Finding the strain along [0001] under uniaxial stress at which Ta4Fe2IrOs (R-3m) reaches a target volume per atom

The aim was to find the strain along [0001] under uniaxial stress that brings the volume per atom of Ta4Fe2IrOs (R-3m) to 15.31 Å³, within a tolerance of 0.01 Å³, on the basis of r2SCAN calculations carried out in the unnamed plane-wave code. Runs can be carried out only at -3.6, -2.4, -1.2 and 0 %, with no intermediate settings.

At -1.2 %, the initial run returns 15.37 Å³.

With the current value too high, the choice of the next setting follows from the fact that stretching a crystal usually gives it more volume. Accordingly, -2.4 % is calculated next and yields 15.31 Å³. The result lies close enough to 15.31 Å³ to fall within the tolerance, and no further runs are needed.